We want the pressure that brings the lattice parameter c of ZnPbTe2 (P-6m2) to 17.84 Å, allowing 0.03 Å either way. Calculations with PBE+D3(BJ) in CP2K settle this. Calculations are only available at the following settings: 0, 0.5, 1 and 1.5 GPa.

The starting point is 0 GPa, with a result of 18.11 Å. With the value too high at this point, the physics helps: pressure usually shortens the lattice parameters. Following that, the next setting is 0.5 GPa, which gave 17.83 Å. That falls within the tolerance, which finishes the search after two runs. Between the runs, an interpolation puts exactly 17.84 Å at roughly 0.482 GPa.